Here the goal is a minimum direct gap of 2.562 eV for GaInSeS (single layer), within 0.010 eV, and the setting to vary is biaxial strain in its plane. All runs use r2SCAN in GPAW. Settings other than -0.75, 0, +0.75 and +1.5 % could not be run, so only those values are covered.

Starting at 0 %, the result is 2.704 eV. That is too high, and one run doesn't show which way to go, so the second run is at +1.5 %. It gives 2.566 eV. With that, the target is met within tolerance and no further runs are needed.